For BaTe (rock salt), the share of Te replaced by Se that gives a mean nearest-neighbour distance of 3.4284 Å, within 0.0100 Å, is sought with PBEsol calculations in VASP. Only the settings 0, 25, 50, 75 and 100 % are available for runs.

At 100 %, the result is 3.2751 Å. The first run used the extreme setting and gave a value that is too low, so only settings on one side remain. The next is 75 %, which gives 3.3306 Å.

A linear estimate from the last two runs puts the target near 31 %. The closest setting, 25 %, yields 3.4281 Å. This is within tolerance of the target, 3.4284 Å, and the search ends after three runs.